**Target ionisation energy in single layers**

We search 11 single layers for an ionisation energy of 4.72 eV, within 0.04 eV. One candidate is calculated at a time, with PBE+D3(BJ) in the unnamed code.

For each candidate, the band gap is known from earlier calculations. The table shows these values.

\begin{tabular}{lr}
\hline
candidate & band gap (eV) \\
\hline
BiSb3Te4Se2 & 0.719 \\
PtSe2 & 1.356 \\
Cu2WS4 & 1.615 \\
ZnGa2S4 & 1.236 \\
CrBr2 & 0.456 \\
Hf3SeS5 & 0.959 \\
Hf3Se5S & 0.574 \\
HfSeS & 0.731 \\
NbI2O & 0.820 \\
PtSnS4 & 1.225 \\
Hf2Se3S & 0.551 \\
\hline
\end{tabular}

Among single layers, a larger band gap mostly goes with a higher ionisation energy. Earlier results show this, and the search uses it.

The search begins with Hf3Se5S, which gives 5.55 eV. Too high. We pick a candidate with a smaller band gap, CrBr2 (0.456 eV). The result is 4.75 eV. This crystal is the match. The search took two runs.